# Yttrium-doped crystals screened for change in volume per atom

To identify a crystal with a change in volume per atom of -0.840 % (tolerance 0.200 %) among 16 yttrium-doped crystals, candidates were calculated sequentially with MACE-MPA-0 in MACE 0.3.16.

Values of distance to the site's neighbours for each candidate, from earlier calculations, are listed below.

| candidate | crystal structure | defect | mean distance to neighbours (Å) |
|---|---|---|---|
| MgO2 | Pa-3 | Y-doped, cell of 48 atoms | 2.27 |
| KSrVO4 | Pnma | Y-doped, cell of 28 atoms | 2.51 |
| SrHfP2 | R-3m | Y-doped, cell of 28 atoms | 2.90 |
| Li3LaMn2 | P6/mmm | Y-doped, cell of 36 atoms | 3.01 |
| SrTaNO2 | C2/m | Y-doped, cell of 40 atoms | 2.82 |
| Hf3Ge2 | P4/mbm | Y-doped, cell of 30 atoms | 2.84 |
| ScSbO4 | Cmmm | Y-doped, cell of 24 atoms | 2.23 |
| Zn3CdO4 | Pm | Y-doped, cell of 32 atoms | 2.16 |
| Al2GaInN4 | P3m1 | Y-doped, cell of 32 atoms | 2.18 |
| LaNdH6 | R-3m | Y-doped, cell of 32 atoms | 2.29 |
| CaSc2SnO6 | R3 | Y-doped, cell of 40 atoms | 2.27 |
| LaMg2TaO6 | R-3 | Y-doped, cell of 40 atoms | 2.32 |
| Sc2S3 | Fddd | Y-doped, cell of 40 atoms | 2.70 |
| ZrHfO4 | P2_1/m | Y-doped, cell of 24 atoms | 2.32 |
| ZrO2 | P4_2/nmc | Y-doped, cell of 24 atoms | 2.28 |
| BaSrCa2Sn2 | Pmn2_1 | Y-doped, cell of 24 atoms | 3.16 |

Earlier results for yttrium-doped crystals show that those with a larger distance to the site's neighbours mostly have a smaller change in volume per atom. This guides the choice of candidates.

The search starts with Y-doped Zn3CdO4, which gives 3.157 %. Too high. Moving to a larger distance to the site's neighbours, the next run is Y-doped SrHfP2 (distance to the site's neighbours 2.90 Å), with a result of -1.673 %. From a straight line through the two most recent results, the target lies at a distance to the site's neighbours of about 2.77 Å. The next run is therefore Y-doped SrTaNO2 (distance to the site's neighbours 2.82 Å), giving -0.913 %. This is the required crystal. The search is complete after three runs.